Which of 14 films with (100) faces that contain palladium has a net spin moment per atom of 0.561 μB (tolerance 0.040 μB)? Candidates are evaluated sequentially with PBE in VASP. For each candidate, the density of states near the Fermi level is available from earlier calculations and is given in the table below.

```
candidate	crystal structure	film	DOS within 0.2 eV of the Fermi level (states/eV per atom)
Ni2Pd(100)	Immm	5.3 Å	1.905
NiPdPt2(100)	–	9 Å, Ni at the surface	1.833
Ni3Pd(100)	Pmmn	6.3 Å	2.072
Pd2Pt2Ru(100)	–	8 Å, Ru at the surface	1.554
Ni3PdPt(100)	–	8 Å, Pd at the surface	1.616
Co6Pd(100)	C2/m	12.6 Å	1.143
CoPd(100)	C2/m	13.1 Å	1.265
NiPd2Pt2(100)	–	8 Å, Ni at the surface	1.742
Fe2Ni2Pd(100)	–	7 Å, Pd at the surface	1.050
CoNiPd(100)	I4mm	6.6 Å	1.179
FePd3(100)	Pmmn	4.4 Å	0.979
Ni5Pd(100)	C2/m	12.4 Å	1.813
Fe3Co2Pd(100)	Cmmm	4.0 Å	0.928
CoNi3PdPt(100)	–	13 Å, Pd at the surface	1.399
```

Previous results for films with (100) faces that contain palladium establish a tendency for the net spin moment per atom to be smaller where the density of states near the Fermi level is higher. The search makes use of this.

The search starts with NiPd2Pt2(100): 0.412 μB. The last value lies below the target. Moving to a lower density of states near the Fermi level, Ni3PdPt(100) (1.616 states/eV per atom) is calculated, and 0.598 μB is obtained. With this result, the crystal matching the target of 0.561 μB is found.